Selecting among sheets that contain tungsten a crystal with a chosen ionisation energy

This section shows how to search a set of 11 sheets that contain tungsten for an ionisation energy of 5.460 eV, within 0.100 eV. The ionisation energy of each candidate is calculated in turn with HSE06@PBE in GPAW 26.7.0. All structures had been relaxed beforehand, using rev-vdW-DF2. Earlier calculations have already given the band gap of every candidate. These values are collected in the following table.

```
candidate                  form  band gap (eV)
WTeSe              single layer           1.94
WMoTe2Se2          single layer           1.81
WS2                    3 layers           1.74
WSe2                   2 layers           1.86
WMoTe4                 3 layers           1.27
WMoTe3Se               2 layers           1.38
WCl2O2                 2 layers           3.29
WMoBr4O4               2 layers           2.17
WMoSe4                 2 layers           1.78
WTe2       parallel, Te over Te           1.45
WBr2O2                 2 layers           1.84
```

To choose among the candidates, we can draw on earlier results for sheets that contain tungsten. In these, crystals with a larger band gap mostly have a higher ionisation energy.

1. For the first run we choose WMoTe4, and obtain 4.782 eV.
2. Since the value is too low, the next candidate should have a larger band gap. We take WMoTe3Se (1.38 eV) and find 4.677 eV.
3. This is a step in the wrong direction, although the rule of thumb suggested otherwise. The band gap is clearly not all that counts, as the case of WMoTe3Se shows. We are below the target, so we look for a larger band gap. The choice falls on WS2, with 1.74 eV, which gives 5.425 eV.

This crystal meets the target within the tolerance, which concludes the search.